This search covers 10 sheets that contain tellurium. The target is a minimum direct gap of 0.59 eV, within 0.02 eV, and each candidate gets its own PBE+D3(BJ) run in GPAW.

For each candidate, the mean nearest-neighbour distance is known from earlier calculations:

```
candidate                      form  mean nearest-neighbour distance (Å)
Mo2TeSe3                   2 layers                                2.558
YBiTe3                     2 layers                                3.035
GeSnBi4Te8             single layer                                3.017
BiSbTe2S    turned 180°, Te over Te                                2.957
Bi2Te2Se                   3 layers                                3.051
ZrTeSe                     2 layers                                2.748
MoTe4Br                    2 layers                                2.762
CdPbTe2                    3 layers                                2.887
BiAsTe2Se                  3 layers                                2.912
Hf3Te2SeS3             single layer                                2.633
```

We use a trend from earlier results for sheets that contain tellurium: where the mean nearest-neighbour distance is larger, the minimum direct gap is mostly smaller.

The search begins with Bi2Te2Se. The result is 0.37 eV.

This is too low, so we pick a crystal with a smaller mean nearest-neighbour distance: BiAsTe2Se, at 2.912 Å. It gives 0.40 eV.

That falls short. A smaller mean nearest-neighbour distance should help, so we take MoTe4Br with 2.762 Å. It yields 0.90 eV.

From the last two results, a straight line gives about 2.855 Å for the mean nearest-neighbour distance. We take CdPbTe2 (2.887 Å) and get 0.90 eV.

Summary: no hit. Expected mean nearest-neighbour distance: between 2.887 Å and 2.912 Å, based on the results and the search rule. Untried candidates in that range: none. Closest result: BiAsTe2Se, with 0.40 eV.